## Target band gap for BiSbTeSe2 (single layer): search over share of Se replaced by S

For BiSbTeSe2 (single layer), the share of Se replaced by S is varied until the band gap comes to 1.027 eV within 0.010 eV. Runs use GPAW with PBEsol. Each run must use one of the following settings: 0, 12.5, 50, 75 and 100 %.

The first run, at 0 %, gives 0.838 eV.

The value from the first run, made at an end of the range, is too low. The settings left all lie on one side. The next run uses 50 % and yields 0.966 eV.

The last two runs give a linear estimate of about 74 %, so the next run is at 75 %, the nearest available setting. It gives 1.022 eV.

The result lies within the tolerance of the target, and the search stops after three runs.

The following table gives every run in order of execution.

| share replaced (%) | band gap (eV) |
|---|---|
| 0 | 0.838 |
| 50 | 0.966 |
| 75 | 1.022 |